We search for the biaxial strain in the (001) plane that brings the volume per atom of MgSe (zinc blende) to 26.050 Å³ ± 0.050 Å³. All runs use PBEsol in GPAW. Calculations can be done at -3, -1.5, 0, +1.5 and +3 % only.

A first calculation at 0 % yields 26.148 Å³. The last result is too high, and stretching a crystal usually gives it more volume. The next setting is −1.5 %. It yields 25.899 Å³. The search ends without a match. The target of 26.050 Å³ sits between the results for −1.5 % and 0 %. These settings are adjacent, and neither result is close enough. The best is 0 %, giving 26.148 Å³. Interpolating linearly gives an estimate of about −0.6 %.